# The strain along [100] under uniaxial stress at which CaHfAl2O6 (Imm2) reaches a chosen minimum direct gap

For CaHfAl2O6 (Imm2), the aim was to find the strain along [100] under uniaxial stress at which the minimum direct gap reaches 6.006 eV, to within 0.007 eV. The calculations were made with HSE06@PBE in GPAW. All structures had first been relaxed with PBEsol, and the calculations were made on those. Runs are possible only at the following settings: -1.2, 0, +1.2 and +2.4 %.

I began at 0 %, which gave 6.104 eV.

This value is too high. As one run does not show which way to go, I tried +2.4 % next, which gave 6.002 eV. As this is within the tolerance, no further runs were needed. The search took two runs in total.